We look for a band gap of 4.187 eV, within 0.100 eV, among 11 crystals of space group Cc. Each candidate is calculated separately. The method is r2SCAN, the program GPAW 26.7.0. We did not relax the structures again. They had been relaxed with PBE before.

The known values of the mean atomic mass are these:

```
candidate	mean atomic mass (u)
GaIn2P3	65
LiAsSe2	60
LiPSe2	49
ScAl3N4	23
ZrSiN2O	33
AlGaInP3	51
GaIn2N3	57
SiGeN2O	29
PdPtSi2	89
AlGaInN3	42
AlGa2N3	35
```

Earlier results for crystals of space group Cc show a pattern. Those with a higher mean atomic mass mostly have a smaller band gap. We use this to choose the next candidate.

The first candidate is LiAsSe2. Its band gap comes out as 0.810 eV. The result is too low. A crystal with a lower mean atomic mass should help. We choose ScAl3N4, at 23 u, and get 4.254 eV. This crystal meets the target of 4.187 eV. The search ends after two runs.